The aim of this search is to find the share of S replaced by Se at which the lattice parameter a of LuS (rock salt) reaches 5.493 Å, within 0.010 Å. Each run is an r2SCAN calculation in the unnamed code. The set of settings for which runs can be carried out is fixed to 0, 25, 50, 75 and 100 %.

At 0 %, the first calculation gives 5.360 Å. Because the first run was made at an extreme setting and came out too low, every remaining choice lies on one side of it. The workflow therefore moves to 50 %, and this run returns 5.489 Å. This value matches 5.493 Å within the tolerance, which ends the search.